To find the strain along [1-100] under uniaxial stress at which HfVSe3S (P3m1) has a volume per atom of 21.030 Å³ (within 0.009 Å³), I ran PBE+D3(BJ) calculations in GPAW. Runs are restricted to the following settings: -0.5, 0, +0.5 and +1 %.

Starting at 0 %, the result is 20.964 Å³. So far the value is too low. The next setting follows from the fact that stretching a crystal usually gives it more volume, which points to +0.5 %. Its result is 21.025 Å³. That meets the target within the tolerance, and the search ends there.